Among 13 films that contain vanadium, one with a density of states near the Fermi level of 0.367 states/eV per atom, within 0.030 states/eV per atom, was sought. Candidates were calculated one after another with PBE, using VASP.

Values of mean nearest-neighbour distance from earlier calculations were available for all candidates and are given below.

| candidate | crystal structure | film | mean nearest-neighbour distance (Å) |
|---|---|---|---|
| TiVW2N2(100) | Imm2 | 4.2 Å | 2.088 |
| TiVSi3Ge(100) | C2 | 6.2 Å | 2.503 |
| VC(001) | rock salt | 18.8 Å | 2.037 |
| Ta3V2W5(100) | – | 8 Å, V at the surface | 2.676 |
| V2Cl(001) | C222 | 23.0 Å | 2.394 |
| VMoAs2(10-10) | P-3m1 | 5.7 Å | 2.542 |
| VB2(11-20) | P6/mmm | 7.5 Å | 1.898 |
| Ti3VCN(100) | Imm2 | 8.1 Å | 2.008 |
| NbVC2(110) | P4/mmm | 4.4 Å | 2.061 |
| VB(110) | rock salt | 10.6 Å | 2.107 |
| ScVC2(10-10) | R-3m | 3.5 Å | 1.918 |
| VSi2(0001) | P6_222 | 8.5 Å | 2.482 |
| VP(10-10) | NiAs type | 13.6 Å | 2.361 |

The choice of candidates followed earlier results for films that contain vanadium, in which a larger mean nearest-neighbour distance mostly came with a higher density of states near the Fermi level.

1. VB(110) was calculated first. Its density of states near the Fermi level was 0.700 states/eV per atom.
2. Too high. The search moved to a smaller mean nearest-neighbour distance and chose VB2(11-20), at 1.898 Å, which gave 0.355 states/eV per atom.

This was the crystal sought, and the search ended after two runs.